The following runs, performed with MACE-MPA-0 in MACE, seek the thickness of a film with (100) faces that brings the mean nearest-neighbour distance of ZnHgSe2 (Pna2_1) to 2.5024 Å, with a tolerance of 0.0020 Å. Calculations are available only at the following settings: 3.6, 7.2, 10.7 and 14.3 Å.

A first calculation at 3.6 Å returns 2.4794 Å. At the extreme setting used first, the value was too low. This leaves only the settings on one side to be tried. The run at 10.7 Å gives 2.5014 Å. This is close enough to the target of 2.5024 Å to satisfy the tolerance. The search therefore ends, having required two runs.